The task: find the strain along [001] under uniaxial stress that gives ScTa2AlO8 (P2) a density of 7.12 g/cm³, within 0.01 g/cm³. We use PBEsol in VASP. The available runs use 0, +1, +2 and +3 %, and nothing lies in between.

The first run, at 0 %, gives 7.18 g/cm³.
The current result is too high. Since stretching a crystal usually lowers its density, the next run moves to +2 %, which gives 7.12 g/cm³.
With this value inside the tolerance, no further run is needed.